The aim of this part of the work was to locate the biaxial strain in the (110) plane for which the phonon-limited electron mobility at 300 K normal to the strained plane of Li2S (antifluorite) equals 162.6 cm²/(V s) within a tolerance of 3.0 cm²/(V s). The calculations were carried out with PBEsol in Quantum ESPRESSO. For the mobility, the bands were fitted to HSE06 in VASP, and the electron–phonon couplings come from a GGA in Quantum ESPRESSO. Since runs are possible only at -1.5, 0, +1.5 and +3 %, the answer is restricted to these values.

Starting at 0 %, we obtain 130.8 cm²/(V s). This value is too low, and since a single run does not show in which direction to proceed, a second calculation was performed at -1.5 %, giving 161.0 cm²/(V s). This is close enough to the target of 162.6 cm²/(V s) to fall within the tolerance, which ended the search.